Matching a required Debye temperature among crystals that contain silicon

Which of 16 crystals that contain silicon has a Debye temperature of 504.2 K, within 20.0 K? The Debye temperature is calculated with PET-OMAD-S in UPET 0.3.1, one candidate at a time. The mean atomic mass of each candidate is already known:

| candidate | structure | mean atomic mass (u) |
|---|---|---|
| TiV2Si6 | C222 | 35.36 |
| WMoSi4 | Cmmm | 65.36 |
| Pt6SiGe2 | P-6 | 149.31 |
| Hf2SiGeS2 | P-4m2 | 86.97 |
| PdPt3Si4 | Pm | 100.50 |
| Si5Ge | I-4m2 | 35.51 |
| VWSi2 | Pmm2 | 72.74 |
| ZrTiSi2 | P-6m2 | 48.82 |
| ZnSiN2 | R3m | 30.37 |
| LaNi2Si2 | I4/mmm | 62.49 |
| AlAgSiTe4 | I-4 | 96.19 |
| SiGe5Pb4 | Imm2 | 122.00 |
| Ti2TaSi6 | C222 | 49.47 |
| Si7C3 | R3m | 23.26 |
| WMoSi2C4 | P3m1 | 48.00 |
| Ni3Si | Cu3Au type | 51.04 |

The search is guided by a trend seen in earlier results for crystals that contain silicon: where the mean atomic mass is higher, the Debye temperature is mostly lower. The search starts with VWSi2, which gives 365.9 K. Too low, so the search moves to a lower mean atomic mass. The choice is ZrTiSi2, with 48.82 u, which gives 480.8 K. A straight line through the two latest results gives about 43.95 u for the mean atomic mass. The nearest candidate left, WMoSi2C4 at 48.00 u, gives 522.0 K. This is the crystal that was looked for, and the search stops here.